Which of 14 films with (110) faces had an electron affinity of 3.3 eV, within 0.1 eV? We calculated one candidate after another with r2SCAN in GPAW. The table below lists the mean nearest-neighbour distance of each candidate from earlier calculations.

| candidate | crystal structure | film | mean nearest-neighbour distance (Å) |
|---|---|---|---|
| SrTe(110) | rock salt | 11.9 Å | 3.285 |
| AlSb(110) | zinc blende | 4.4 Å | 2.607 |
| NaI(110) | rock salt | 4.5 Å | 3.035 |
| LiI(110) | rock salt | 8.5 Å | 2.781 |
| BeS(110) | zinc blende | 10.3 Å | 2.067 |
| HfO2(110) | P4_2/mnm | 13.8 Å | 2.016 |
| Ga2SbAs(110) | – | 8 Å, Sb at the surface | 2.468 |
| BN(110) | zinc blende | 7.7 Å | 1.509 |
| SrMgSe2(110) | P4/mmm | 5.9 Å | 2.771 |
| InAs(110) | zinc blende | 6.6 Å | 2.630 |
| RbBr(110) | rock salt | 12.4 Å | 3.399 |
| SrS(110) | rock salt | 8.5 Å | 2.896 |
| GaP(110) | zinc blende | 11.7 Å | 2.351 |
| LiCl(110) | rock salt | 7.2 Å | 2.392 |

For films with (110) faces, a larger mean nearest-neighbour distance had mostly come with a smaller electron affinity in earlier results, so the search followed that trend.

The electron affinity of SrS(110), the first candidate, was 1.6 eV. The value fell short of the target, so we moved to a smaller mean nearest-neighbour distance and took BeS(110) (2.067 Å), which gave 3.3 eV. It met the target of 3.3 eV, so no further crystals were examined.